The aim is the share of C replaced by Ge at which Si3Sn2C5 (P3m1) has a lattice parameter c of 16.043 Å (tolerance 0.200 Å). Runs were done with PBE in VASP 6.6.1. Only 0, 60, 80 and 100 % can be run, and nothing in between.

A first run at 80 % yields 16.576 Å. Above the target, and one run cannot tell which way to move. At 100 %: 17.003 Å. From a linear estimate the target lies at about 55 %, so next is 60 %, the closest available. It gives 15.920 Å. That is close enough to 16.043 Å to be within the tolerance, so no further runs are needed.